## Finding a crystal with a set band gap among crystals of space group I4_1/amd

Among 9 crystals of space group I4_1/amd, we look for one with a band gap of 4.559 eV within 0.080 eV. WC calculations in SIESTA handle one candidate after the other. Each candidate already has a mean nearest-neighbour distance from earlier calculations. The table collects these values.

| candidate | mean nearest-neighbour distance (Å) |
|---|---|
| LiIn2Ge2 | 2.864 |
| TiO2 | 1.930 |
| YVO4 | 1.809 |
| SrLi4N2 | 2.081 |
| BaLi2O2 | 1.992 |
| BaCu2O2 | 1.990 |
| ZrSiO4 | 1.719 |
| LiGaO2 | 1.983 |
| BaAg2O2 | 2.177 |

In earlier results, crystals of space group I4_1/amd whose mean nearest-neighbour distance is larger mostly show a band gap that is smaller. The choice of candidates relies on this. The search begins with BaAg2O2, which gives 1.716 eV. Since the value is too low, we move to a smaller mean nearest-neighbour distance and calculate ZrSiO4 (1.719 Å), which yields 4.556 eV. With this result inside the tolerance, the search is complete.